The goal is a crystal with an ionisation energy of 5.868 eV, within 0.100 eV, from among 10 films with (010) faces. Each candidate is computed separately using PBE in CP2K. All structures had been relaxed with LDA before these calculations.

The band gap of each candidate is known from earlier calculations and is listed below.

<table>
<tr><th>candidate</th><th>crystal structure</th><th>film</th><th>band gap (eV)</th></tr>
<tr><td>MgZnO2(010)</td><td>Cm</td><td>8.1 Å</td><td>2.14</td></tr>
<tr><td>ZrTi3O8(010)</td><td>Cmmm</td><td>9.8 Å</td><td>1.59</td></tr>
<tr><td>NbAlO4(010)</td><td>Cmmm</td><td>9.7 Å</td><td>1.42</td></tr>
<tr><td>TiSiO4(010)</td><td>Cmmm</td><td>12.5 Å</td><td>1.06</td></tr>
<tr><td>PdPtSe2S2(010)</td><td>P2_1/c</td><td>5.6 Å</td><td>0.26</td></tr>
<tr><td>Ta2O5(010)</td><td>Cmmm</td><td>6.5 Å</td><td>2.06</td></tr>
<tr><td>LiSbSe2(010)</td><td>Cm</td><td>5.6 Å</td><td>0.23</td></tr>
<tr><td>TiO2(010)</td><td>Pbcn</td><td>10.9 Å</td><td>2.69</td></tr>
<tr><td>K2PtS2(010)</td><td>Immm</td><td>10.3 Å</td><td>0.23</td></tr>
<tr><td>Pt3Se4S2(010)</td><td>Cm</td><td>3.7 Å</td><td>0.21</td></tr>
</table>

Among films with (010) faces, a larger band gap has mostly gone with a higher ionisation energy in earlier results. The choice of candidates follows this.

The calculation for TiSiO4(010), the first candidate, yields 7.717 eV. The value lies above the target. Next comes Pt3Se4S2(010), which has a smaller band gap, namely 0.21 eV, and gives 4.621 eV. A straight line through the last two results puts the target at a band gap of about 0.55 eV. Of the remaining candidates, PdPtSe2S2(010) is nearest, with 0.26 eV. It gives 5.121 eV. The search yields no result. By the rule of the search and the values obtained so far, the required band gap is between 0.26 eV and 1.06 eV. The candidates not yet tried all fall outside this range. The closest value, 5.121 eV, belongs to PdPtSe2S2(010).